Calculations with PET-OMat-S in UPET are used to find the biaxial strain in the (001) plane at which LiScCoH5 (P4/nmm) attains a minimum optical phonon frequency of 145.3 cm⁻¹, to within 4.0 cm⁻¹. Calculations are available only at the settings -3, -1.5, 0, +1.5 and +3 %.

At +1.5 %, the initial run gives 109.5 cm⁻¹. To learn which way to move from a value below the target, a second calculation is carried out at -1.5 %. It gives 145.8 cm⁻¹. This is within the tolerance, and the search ends after two runs.